Using VASP with optB86b-vdW, I went through 10 sheets that contain selenium one at a time to find one with an electron affinity of 4.8 eV, within 0.1 eV. The crystal structures were relaxed with PBE+D3(BJ) beforehand.

From earlier calculations, the band gap of each candidate is already known:

```
candidate                           form  band gap (eV)
ZrHfSe2S2                   single layer           0.45
W2SeS3                          2 layers           1.35
MoSe2                       single layer           1.56
Mo2Se3S                         2 layers           1.14
BiAsTe2Se                   single layer           0.74
BiSbTeSe2                   single layer           0.91
ZrSe3                       single layer           0.26
GaInSe2                     single layer           1.59
HfSe2      turned 180°, Se over a hollow           0.51
W2TeSe3                         2 layers           1.00
```

Guide for the choice: in earlier results for sheets that contain selenium, those with a larger band gap mostly have a smaller electron affinity. The first run is for ZrHfSe2S2: 5.4 eV. Too high. Going to a larger band gap, I picked BiSbTeSe2 (0.91 eV), which gives 4.8 eV. That matches the target of 4.8 eV, and the search is done after two runs.